Tuning the c-axis phonon-limited electron mobility at 300 K of SnO2 (rutile) through the pressure

This study searches for the pressure that brings the c-axis phonon-limited electron mobility at 300 K of SnO2 (rutile) to 403.2 cm²/(V s), to within 7.0 cm²/(V s), using PBEsol calculations in Quantum ESPRESSO 7.5. Mobilities combine HSE06 bands (VASP) with GGA electron–phonon couplings (Quantum ESPRESSO). Only the settings 0, 1.5, 3 and 6 GPa were available for the runs.

A first calculation at 0 GPa returns 443.4 cm²/(V s).

The opening run sat at one end of the available settings, and the value it produced was too high. The remaining candidates all lie on one side, so 1.5 GPa comes next. Its result is 432.0 cm²/(V s).

A straight line through the last two runs reaches the target at about 5.3 GPa. The nearest available setting is 6 GPa, which gives 388.7 cm²/(V s).

With the target enclosed by the runs at 1.5 GPa and 6 GPa, the next calculation is placed at 3 GPa, where the result is 422.8 cm²/(V s).

Both neighbouring settings, 3 GPa and 6 GPa, miss the tolerance, although the target of 403.2 cm²/(V s) lies between their results. The search therefore reports 6 GPa as the closest, with 388.7 cm²/(V s). Interpolating linearly between the two results gives an estimate of about 4.7 GPa.